The aim here is to find the strain along [0001] under uniaxial stress at which the maximum zone-centre phonon frequency without LO shift of Al2InBP4 (P3m1) reaches 627.47 cm⁻¹ within 1.00 cm⁻¹, using GFN1-xTB calculations in tblite 0.8.0. Runs are available at -0.75, 0, +0.75 and +1.5 % and at no other settings, which means the setting in question can only be one of these.

The initial run is made at 0 % and gives 641.54 cm⁻¹.

As the result is too high and the direction of change is not yet known, the next run is placed at +0.75 %, which yields 634.73 cm⁻¹.

A linear estimate from the last two results places the target near +1.55 %. The closest setting available is +1.5 %, where the value is 627.82 cm⁻¹.

The run at +1.5 %, with 627.82 cm⁻¹, meets the target of 627.47 cm⁻¹, and the search ends after three runs.